Using PBEsol in the unnamed plane-wave code, we calculate the ionisation energy of 10 films with (100) faces that contain tellurium one by one until one reaches 5.15 eV within 0.01 eV. Earlier calculations give the following band gap for the candidates:

```
candidate         crystal structure   film  band gap (eV)
Cu2GeTeS2(100)                 Imm2  7.8 Å          0.186
Zn4CdTe4Se(100)                Imm2  8.6 Å          1.716
Cu2SiTe3(100)                  Imm2  4.2 Å          0.639
Al2CuAgTe4(100)               I-42m  9.1 Å          0.578
ZnCd2Te3(100)                  Imm2  8.9 Å          1.541
Cd4HgTe4Se(100)                Imm2  6.8 Å          1.310
MgZnHgTe3(100)                 Imm2  6.7 Å          1.284
MgZn2Te3(100)                  Imm2  6.5 Å          1.692
Zn5TeSe2S2(100)                Imm2  6.0 Å          1.420
Zn4BeTe2Se3(100)               Imm2  6.1 Å          1.289
```

The choice is guided by earlier results for films with (100) faces that contain tellurium: there, a larger band gap mostly means a higher ionisation energy.

Starting with Cd4HgTe4Se(100), we obtain an ionisation energy of 5.25 eV. The result is above the target, so the next candidate has a smaller band gap. MgZnHgTe3(100), at 1.284 eV, gives 5.15 eV. With the target, 5.15 eV, met, this is the crystal sought. The search ends after two runs.